### Finding the share of Ge replaced by P at which Si2Ge3Sn (Cm) reaches a given lattice parameter a

The task is to find the share of Ge replaced by P for which the lattice parameter a of Si2Ge3Sn (Cm) equals 17.834 Å, allowing 0.006 Å. Runs are done with MACE-MPA-0 in MACE. Calculations are limited to the settings 0, 4.17, 8.33 and 16.67 %.

Began at 16.67 % and got 17.690 Å.
A value below the target at the end of the range leaves only one direction open. The run with 4.17 % comes next and gives 17.820 Å.
Not there yet, though the trend is right. The run at 0 % gives 17.850 Å.
The target of 17.834 Å lies between the results of the neighbouring settings 0 % and 4.17 %. Both fall outside tolerance, so the search stops here. 4.17 % is the nearer, at 17.820 Å. A straight line between them meets the target at roughly 2.2 %.